The aim is to find, among 10 crystals of space group P-4m2, a crystal with an isotopically pure lattice thermal conductivity at 300 K of 94 W/(m K), to within 4 W/(m K). Each candidate is calculated in turn with PET-OMAD-S in UPET 0.3.1.

Earlier calculations give the Debye temperature of each candidate:

| candidate | elastic Debye temperature (K) |
|---|---|
| Al3InSb2As2 | 279 |
| ZnBeS2 | 472 |
| GaInN2 | 457 |
| Al2Ga3InN6 | 588 |
| ScAl2Ga3N6 | 602 |
| Cd3HgS4 | 196 |
| Cd2TeS | 177 |
| ScAlN2 | 618 |
| CuInS2 | 269 |
| GaAlN2 | 708 |

I rely on a trend from earlier results for crystals of space group P-4m2: those whose Debye temperature is higher mostly have an isotopically pure lattice thermal conductivity at 300 K that is higher.

First, CuInS2: 9 W/(m K).

Too low. I pick ScAlN2, with a higher Debye temperature of 618 K, and get 95 W/(m K).

This crystal meets the target, which ends the search after two runs.